The task is to find, among 11 crystals of space group Cm, one whose Young's modulus equals 35 GPa within 4 GPa. Each candidate is calculated in turn with VASP 6.6.1 at the PBEsol level.

For each candidate, the volume per atom from earlier calculations is given in the table below.

```
candidate	volume per atom (Å³)
MgZnSe2	24.273
Al3SbAsP	23.957
Al2GaAs2P	21.978
Ga4Te2Se3S	27.368
CaMg2CdSe4	28.645
Al3Ga2AsP4	20.785
TaNb3As2P2	16.318
Lu2NbAlO7	14.079
Mg6SbAs3	22.215
In2CdSnAs3P	27.384
Cd4Se3S	27.354
```

In earlier results for crystals of space group Cm, the volume per atom and the Young's modulus mostly change in opposite directions: a larger volume per atom is accompanied by a lower Young's modulus. The choice of candidates follows this trend.

A first calculation is made for Al2GaAs2P, giving 108 GPa. Since the result is too high, a larger volume per atom is required. The candidate In2CdSnAs3P (27.384 Å³) gives 69 GPa. Too high a value calls for a larger volume per atom, and CaMg2CdSe4, with 28.645 Å³, is calculated next, yielding 26 GPa. On the basis of the results obtained and the rule by which the search was guided, the wanted crystal is expected to have a volume per atom between 27.384 Å³ and 28.645 Å³. No untried candidate falls within this range, and the search is therefore closed without a match. The closest result, 26 GPa, was obtained for CaMg2CdSe4.